On the biaxial strain in the (11-20) plane required for a given minimum direct gap of BeCd3Se2S2 (P3m1)

The question considered here is which biaxial strain in the (11-20) plane gives BeCd3Se2S2 (P3m1) a minimum direct gap of 0.84 eV, to within 0.01 eV. It is answered with PBE calculations carried out in GPAW 26.7.0. The crystal structures had been relaxed beforehand with PBEsol. The set of settings at which calculations were possible is limited to -0.5, 0, +0.5 and +1 %.

The starting point is 0 %, for which the calculation returns 0.96 eV.

The result exceeds the target, but one run alone does not show which way to move. A second run at -0.5 % gives 0.97 eV.

Since the value moved away from the target, the search turns to the other side, where a calculation at +0.5 % gives 0.90 eV.

A straight line through the last two results reaches the target at about +1.36 %. The nearest available setting is +1 %, which gives 0.83 eV.

Since this agrees with the target of 0.84 eV to within the tolerance, the search concludes after four runs.